The question is which share of Ge replaced by Si brings the lattice parameter b of Ge (Cmcm) to 6.68 Å, within 0.01 Å. It is answered with Tersoff in LAMMPS. The data set covers 0, 25, 50, 87.5 and 100 % and no other settings.

We start at 0 %. This gives 6.93 Å. The first result, from an end setting, was too high. Settings on one side are all that is left. We try 25 % next. The result is 6.86 Å. A straight line through the last two runs reaches the target at about 89 %. The nearest available setting is 87.5 %. It gives 6.68 Å. The target is met within the tolerance. The search ends after three runs.